From 13 point defects in crystals that contain gallium, find one with a defect formation energy of -2.62 eV, to within 0.10 eV. Candidates are calculated singly with LDA in CP2K 2026.2. For each candidate, earlier calculations provide the maximum shift of a host atom:

```
candidate    crystal structure                                                      defect  max. shift of a host atom (Å)
AlGa2SbAs2                Imm2                                Al vacancy, cell of 29 atoms                            0.5
Al2GaAs3                  P3m1                         As-on-Ga antisite, cell of 24 atoms                            0.2
GaInSe2                  P-6m2                            F interstitial, cell of 33 atoms                            0.1
AlGa2BAs4                 P3m1            B-on-Ga antisite (site 1 of 2), cell of 32 atoms                            0.3
GaAl3N4                   R-3m                            O interstitial, cell of 33 atoms                            0.7
GaGe2SbTe5                P3m1                 Te vacancy (next to 3 Ga), cell of 35 atoms                            0.3
GaAlAs2                     Cm                  As vacancy (site 4 of 4), cell of 35 atoms                            0.4
AlGa5Sb2As4                 Cm                  As vacancy (site 2 of 4), cell of 23 atoms                            0.9
Ga2In2AsP3                 R3m  In-on-Ga antisite (next to 1 As and 3 P), cell of 32 atoms                            0.2
Al3Ga3PN5                 P3m1                  Ga vacancy (site 1 of 3), cell of 35 atoms                            0.4
GaGe3BiTe6                 R3m                           Cu interstitial, cell of 34 atoms                            0.1
Ga4TeSeS2                 P3m1                            H interstitial, cell of 33 atoms                            0.7
GaIn3Se3S                 P3m1                  Se vacancy (site 1 of 3), cell of 31 atoms                            0.3
```

To choose the next candidate, use the trend seen earlier for point defects in crystals that contain gallium: those with a larger maximum shift of a host atom mostly have a higher defect formation energy.

Candidate one, the Se vacancy in GaIn3Se3S, has a defect formation energy of 2.08 eV. Too high. Next is the F interstitial in GaInSe2, chosen for its smaller maximum shift of a host atom of 0.1 Å, and it gives -2.63 eV. Since this result meets the target within the tolerance, this crystal is the answer.